Screening crystals that contain lead for a target effective hole mass

Among 12 crystals that contain lead, we seek one with an effective hole mass of 0.86 mₑ ± 0.04 mₑ, computing candidates in turn with rev-vdW-DF2 using VASP. From earlier calculations, the candidates have the following minimum direct gaps:

```
candidate  structure  minimum direct gap (eV)
HgPbSe2         P3m1                      0.6
MgPb2O3         P4mm                      1.9
SnPbTeS         Amm2                      0.6
MgPbI4          R-3m                      1.8
CdPb3O4         P4mm                      1.6
Pb2SeS          Amm2                      0.9
PbS        rock salt                      0.4
Pb2Bi2Se5      P-3m1                      0.3
SrPbAsI          R3m                      1.5
SnPb2O3       P2_1/m                      1.8
Zn3PbO4          R3m                      0.9
PbPTe3           R-3                      0.5
```

Guided by earlier results, in which crystals that contain lead with a larger minimum direct gap mostly show a larger effective hole mass, the search proceeds accordingly.

The first candidate, MgPbI4, gives 0.94 mₑ.

Too high. A smaller minimum direct gap is needed, so CdPb3O4 (minimum direct gap 1.6 eV) is calculated, giving 0.88 mₑ.

This crystal is the one sought, and the search ends.